Target: a density of 6.976 g/cm³, within 0.200 g/cm³, for one of 11 crystals that contain boron. Calculations are done one at a time with PBE in the unnamed plane-wave code. Known mean atomic masses of the candidates:

| candidate | mean atomic mass (u) |
|---|---|
| BP (Cmmm) | 20.89 |
| B5As2 (P-3m1) | 29.13 |
| B2Se (Cmmm) | 33.53 |
| Ga2BAs3 (Amm2) | 62.50 |
| GdB (rock salt) | 84.03 |
| ScB2N3 (R-3m) | 18.10 |
| Sc3B2P (P4/mmm) | 31.24 |
| Al3GaIn3B3N10 (P1) | 33.38 |
| Hf2TiB2 (P6/mmm) | 85.29 |
| BaTl3B (P6_3/mmc) | 152.26 |
| B3N2 (P3m1) | 12.09 |

Choice of candidate uses a trend from earlier results: among crystals that contain boron, those with a higher mean atomic mass mostly have a higher density.

Beginning with BaTl3B gives 8.418 g/cm³.

Since the value is too high, a crystal with a lower mean atomic mass is chosen next. This is GdB, with 84.03 u, and it gives 7.011 g/cm³.

This is the crystal that was looked for, so the search stops here.